The task is to pick out, from 11 crystals of three elements, a crystal whose minimum direct gap is 1.32 eV within 0.04 eV. Candidates are run one after another with TPSS in VASP. All crystal structures had first been relaxed with rev-vdW-DF2. Known mean atomic mass for all candidates:

| candidate | structure | mean atomic mass (u) |
|---|---|---|
| AlBN2 | P-6m2 | 16.5 |
| Tl2ICl | Amm2 | 142.8 |
| MoSeS | P-6m2 | 69.0 |
| WMoS4 | Pmma | 68.0 |
| WTeSe | P6_3mc | 130.1 |
| B6AsN5 | R32 | 17.5 |
| WMoTe4 | P-6m2 | 131.7 |
| CdPbO2 | P4mm | 87.9 |
| ZnSnTe2 | R3m | 109.8 |
| TlAuI4 | P2_1/c | 151.5 |
| WTeSe | P-3m1 | 130.1 |

In earlier results for crystals of three elements, a smaller minimum direct gap was mostly found together with a higher mean atomic mass. This steers the choice.

For WMoS4, taken first, the calculated minimum direct gap is 1.51 eV. Too high, so next a crystal with a higher mean atomic mass: CdPbO2 (mean atomic mass 87.9 u), which gives 1.74 eV. The result for CdPbO2 moved away from the target, against the rule of thumb, so mean atomic mass is not all that counts. Carrying on. Going to a higher mean atomic mass because the value is too high: WTeSe (P-3m1), mean atomic mass 130.1 u, result 1.30 eV. This is the crystal sought (target 1.32 eV). Search stopped after three runs.